The task is to pick out, from 9 crystals that contain sulfur, a crystal whose minimum direct gap is 0.926 eV within 0.100 eV. Each candidate is calculated in turn with HSE06@PBE, using GPAW. Before these calculations, the structures had been relaxed with PBEsol. We already know the mean atomic mass of all the candidates. They are listed here:

\begin{tabular}{lrr}
\hline
candidate & structure & mean atomic mass (u) \\
\hline
Cd3HgS4 & P3m1 & 83.3 \\
Cd4Te2SeS & Pm & 102.0 \\
Pb3SeS2 & I4/mmm & 127.4 \\
PbSO3 & P2\_1/m & 57.5 \\
Mg3Te2S & I-4m2 & 60.0 \\
Al2PbS4 & Cccm & 55.6 \\
LiLaW2S8 & I-4 & 64.2 \\
Zn4TeSeS2 & Pmm2 & 66.5 \\
Hf2SN2 & P-3m1 & 83.4 \\
\hline
\end{tabular}

Earlier results for crystals that contain sulfur show that those with a higher mean atomic mass mostly have a smaller minimum direct gap, so I used that to guide the choice.

I started with LiLaW2S8, which gave 1.821 eV.

The value is too high, so the next choice was Cd3HgS4, whose mean atomic mass is higher at 83.3 u. It came out at 1.313 eV.

A linear estimate from the last two results points to a mean atomic mass of about 97.9 u. I took Cd4Te2SeS, the nearest of those left with 102.0 u, and got 0.858 eV.

That matches the target of 0.926 eV within the tolerance, so this is the crystal I was looking for. It took three runs to find it.